**The volume per atom across crystals that contain aluminium: looking for a given value**

Which of 12 crystals that contain aluminium has a volume per atom of 22.23 Å³, within 0.40 Å³? To find out, I calculated the volume per atom for one candidate at a time. I used r2SCAN in GPAW 26.7.0. For all candidates, the mean atomic mass is already available. The following table lists it.

| candidate | mean atomic mass (u) |
|---|---|
| LuAl3N4 (P3m1) | 39.0 |
| AlGaIn2Sb4 (P-4m2) | 101.7 |
| AlBPN (P3m1) | 20.7 |
| AlGa7P8 (P3m1) | 47.7 |
| Al4As3P (Cm) | 45.5 |
| Al3NiRh2 (P-3m1) | 57.6 |
| ScAlN2 (P-6m2) | 25.0 |
| LiAl2 (fluorite) | 20.3 |
| Ti4AlInN2 (P-3m1) | 45.2 |
| AlAg (WC type) | 67.4 |
| Ti2AlGa (P4/mmm) | 48.1 |
| MgAl2Se4 (spinel) | 56.3 |

The choice of candidate follows earlier results. For crystals that contain aluminium, the mean atomic mass and the volume per atom mostly rise together.

The first candidate is AlGa7P8. Its volume per atom comes out as 20.57 Å³. This result is too low. So the next candidate should have a higher mean atomic mass. I chose MgAl2Se4, with a mean atomic mass of 56.3 u. It gives 22.31 Å³. The target of 22.23 Å³ is met within the tolerance. The search over crystals took two runs.